### Finding the volume per atom that gives CdF2 (fluorite) a wanted band gap

Here we search for the volume per atom that gives CdF2 (fluorite) a band gap of 2.73 eV, within 0.01 eV, using BLYP in the unnamed code. The choice is limited to 13.035, 13.55, 13.832, 14.397 and 14.679 Å³, the only settings at which runs can be made.

We start at 14.397 Å³ and get 2.77 eV. This is above the target, but one point does not give a direction. A second run at 13.832 Å³ gives 2.92 eV.

From the last two runs, a linear estimate puts the target at about 14.55 Å³. At 14.679 Å³, the nearest available setting, the result is 2.70 eV. Here the search ends without a match. The results for 14.397 Å³ and 14.679 Å³ bracket 2.73 eV, but neither is close enough. The best available is 14.679 Å³, giving 2.70 eV. Straight-line interpolation puts the target at about 14.56 Å³.

The following table summarises each run in the order of calculation.

| volume per atom (Å³) | band gap (eV) |
|---|---|
| 14.397 | 2.77 |
| 13.832 | 2.92 |
| 14.679 | 2.70 |